For 11 crystals that contain lead I look for a band gap of 3.060 eV, allowing 0.100 eV. The band gap is calculated in the unnamed code with HSE06, one candidate after another.

The formation energy of each candidate is known from earlier calculations and is listed below.

| candidate | formation energy (eV/atom) |
|---|---|
| CdPbS2 (C2/m) | −0.589 |
| BaCaPb4 (Pnma) | −0.434 |
| Ba4PbO5 (I4/m) | −2.219 |
| HgPb2Te2Se (I4/mmm) | −0.325 |
| BaHf2PbO6 (Imm2) | −3.010 |
| MgPb2S3 (P-3m1) | −0.847 |
| MgSn2Pb2Se5 (Imm2) | −0.645 |
| SnPb3O4 (I4mm) | −1.105 |
| CaPb2 (Pnma) | −0.371 |
| HgPb3Se4 (P-43m) | −0.341 |
| PbSeS (P4/mbm) | −0.333 |

I choose candidates with the help of earlier results for crystals that contain lead: in these, the formation energy and the band gap mostly move in opposite directions, so a higher formation energy points to a smaller band gap. Beginning with HgPb2Te2Se, I get 0.000 eV. Too low. I therefore pick Ba4PbO5, whose formation energy is lower at −2.219 eV/atom, and obtain 3.074 eV. The search is complete after two runs, since this is the crystal sought.